We want to find the strain along [100] under uniaxial stress at which Cs2Sn4Br5Cl5 (Cm) has a band gap of 2.90 eV, within 0.01 eV. To find it, we use calculations with PBE, carried out in GPAW 26.7.0. Calculations are available only at the following settings: -2.4, -1.2, 0, +1.2 and +2.4 %.

The search begins at 0 %, where the result is 2.94 eV. The value is too high. Since one run cannot tell us in which direction to move, we try a second setting, +2.4 %, and obtain 3.00 eV. A linear estimate from the last two runs puts the target at about −1.6 %. The nearest setting we can use is −1.2 %, and it gives 2.90 eV. This lies close enough to the target, and we stop here.